At what biaxial strain in the (001) plane does the Fermi velocity of WSiGe (I4mm) reach 4.614 ×10⁵ m/s, within 0.005 ×10⁵ m/s? Calculations with revPBE in VASP answer this. Runs are possible only at 0, +0.5, +1 and +1.5 %.

A first calculation at 0 % gives 4.682 ×10⁵ m/s.

The result is too high, and the first run sat at the edge of the range. So only one direction is left. Running +1 % gives 4.614 ×10⁵ m/s.

This is within the tolerance. The search ends.